## Finding the biaxial strain in the (100) plane that gives TiTaAl4 (Imma) a target mean nearest-neighbour distance

The question here is at which biaxial strain in the (100) plane the mean nearest-neighbour distance of TiTaAl4 (Imma) reaches 2.746 Å, within 0.001 Å, and we answer it with SevenNet-0 calculations in SevenNet 0.13.0. Because runs can only be done at 0, +0.8, +1.6 and +2.4 %, the question has to be settled at one of these settings.

Starting from 0 %, the result is 2.736 Å.

Our current value is too low. Physics points the way here: stretching a crystal usually moves its atoms apart. Following that, we moved to +0.8 % and obtained 2.743 Å.

That moved in the right direction without reaching the target, so we continue to +1.6 % and get 2.746 Å.

This meets the tolerance, and the search is finished.

Here is the full list of runs from this page, kept in the order we ran them.

| strain (%) | mean nearest-neighbour distance (Å) |
|---|---|
| 0 | 2.736 |
| 0.8 | 2.743 |
| 1.6 | 2.746 |